Here is how I found the pressure at which GeSnN2 (I-42d) has a volume per atom of 13.638 Å³, to within 0.060 Å³. All runs were done with PET-OMat-S in UPET. I should add that I can only run the calculations at 0, 3, 6 and 9 GPa and at nothing in between.

I started at 6 GPa and got 13.992 Å³. The value so far was too high, and since pressure lowers the volume per atom, the next setting had to lie on the side that corrects this. I chose 9 GPa, which gave 13.630 Å³. Since this lies within the tolerance, the search was complete after two runs. Exactly 13.638 Å³ would lie at about 8.93 GPa, going by an interpolation between the runs.